### Which biaxial strain in the (0001) plane brings the minimum direct gap of SiGe (wurtzite) to a set value?

You vary the biaxial strain in the (0001) plane for SiGe (wurtzite) until its minimum direct gap comes to 1.243 eV within 0.020 eV. The calculations run in VASP 6.6.1 with r2SCAN. For this task, you pick your runs from -2.4, -1.6, -0.8 and 0 % and from nothing else.

Run one uses 0 % and returns 0.783 eV. Since the first run sits at an end of the available range and falls short of the target, the search continues on the one side that is left. The next run uses −0.8 % and gives 0.931 eV. From a linear estimate, the target lies at about −2.49 %. You run the nearest setting, −2.4 %, which gives 1.235 eV. This lies within the tolerance, so the search stops.